## Selecting among crystals that contain selenium by bulk modulus

The task is to find which of 13 crystals that contain selenium has a bulk modulus of 67.38 GPa, within 1.00 GPa. The bulk modulus is calculated for one candidate at a time with Stillinger-Weber in LAMMPS. The table below collects the mean nearest-neighbour distance of all candidates, as obtained in earlier calculations.

```
candidate      structure  mean nearest-neighbour distance (Å)
Zn2CdHg3Se6         P3m1                                 2.53
ZnCdHg4Te3Se3         Cm                                 2.64
ZnHgSe2             P3m1                                 2.50
Cd3TeSeS            P3m1                                 2.60
Zn8Te5Se2S            Pm                                 2.50
ZnHg3Te2Se2           Pm                                 2.62
Zn5Te2Se3            R3m                                 2.50
Zn3Te2Se          Cmc2_1                                 2.55
Hg6TeSeS4           P3m1                                 2.56
Zn4TeSe2S             P1                                 2.44
Hg3SeS2               R3                                 2.55
ZnCd2HgSe2S2         R3m                                 2.49
ZnCd3TeSe3          P3m1                                 2.58
```

In crystals that contain selenium, the bulk modulus is mostly lower when the mean nearest-neighbour distance is larger, as earlier results show. The search uses this trend to pick candidates. For Zn8Te5Se2S, the first candidate, the result is 77.28 GPa. With the value too high, Zn3Te2Se follows, with a larger mean nearest-neighbour distance of 2.55 Å. It yields 67.27 GPa. This crystal meets the target of 67.38 GPa, found after two runs.